Target: mean nearest-neighbour distance of Ru (hcp) equal to 2.682 Å ± 0.001 Å, varying the thickness of a film with (0001) faces. Method: EAM, run in LAMMPS 22 Jul 2025. Only the settings 4.3, 6.4, 8.5 and 10.6 Å can be computed.

Starting at 10.6 Å, the result is 2.658 Å. With 6.4 Å, the next run gives 2.669 Å. This setting was chosen because the first run, made at the outermost available setting, gave a value below the target, which leaves settings on one side only. Right direction, insufficient step. Next run at 4.3 Å: 2.682 Å. At 4.3 Å, with 2.682 Å, the target of 2.682 Å is met after three runs.